The target was a maximum zone-centre phonon frequency without LO shift of 682 cm⁻¹, within 20 cm⁻¹. The candidates were 15 crystals that contain titanium. I calculated one at a time, with PET-OMat-S in UPET 0.3.1. From earlier calculations, the candidates have the following volumes per atom.

| candidate | volume per atom (Å³) |
|---|---|
| Ti5Nb2N7 (C2/m) | 10.030 |
| Ti2NbC2N (I4mm) | 10.492 |
| TiTaVN3 (Imm2) | 9.835 |
| Ti2NbMoSi4 (Pmm2) | 15.328 |
| TiAlCoRh (Pmmm) | 13.478 |
| Ti3Al2Mo (P-3m1) | 16.113 |
| HfTi2VO8 (P-4m2) | 12.285 |
| Ti4TeSe2S5 (Cm) | 21.645 |
| TiCuPbH6 (F-43m) | 11.064 |
| TiCo2PtSi4 (Pm) | 13.606 |
| Sc2TiNbAg4 (Pmm2) | 18.748 |
| Ti2Co3Mo3 (Amm2) | 13.940 |
| Zr5TiN6 (C2/m) | 11.773 |
| Ti3Co (P4/mmm) | 15.027 |
| ScTiBi2O6 (R3) | 13.281 |

Earlier results for crystals that contain titanium show that those with a larger volume per atom mostly have a lower maximum zone-centre phonon frequency without LO shift. I used that to pick the next candidate.

I started with ScTiBi2O6, which gave 625 cm⁻¹.

That falls short. A crystal with a smaller volume per atom should help, so I ran HfTi2VO8, whose volume per atom is 12.285 Å³. It gave 692 cm⁻¹.

This one fits, so I stopped here.